Finding the strain along [001] under uniaxial stress that gives BaTiO3 (P4mm) a chosen minimum direct gap

At which strain along [001] under uniaxial stress does the minimum direct gap of BaTiO3 (P4mm) reach 2.22 eV, within 0.01 eV? We answer this with calculations using RPBE in ABINIT 10.8.3. All structures had first been relaxed with PBEsol. The properties were then calculated with another method. The available settings are -1, -0.5, 0, +0.5 and +1 %. Values between them cannot be run.

We start at 0 %. The result is 2.29 eV.

This is too high. One run does not show which direction to go, so a second run is made at -1 %. It gives 2.22 eV. This is within the tolerance, so the search ends.